A target mean nearest-neighbour distance of 1.995 Å for NiF2 (rutile), within 0.003 Å, is approached by varying the biaxial strain in the (001) plane, with each run computed using PBE+U in SIESTA. Runs could be performed at -2.4, -1.2, 0, +1.2 and +2.4 % only.

A value of 2.014 Å results from the initial calculation at 0 %.

The value obtained so far was too high. Since stretching a crystal usually moves its atoms apart, the search was moved to -2.4 %, where 1.979 Å was obtained.

Linear estimation based on the last two runs gives a setting of about -1.3 %. The run at -1.2 %, the closest available, results in 1.996 Å.

The result falls within the tolerance, and the search was terminated at this point.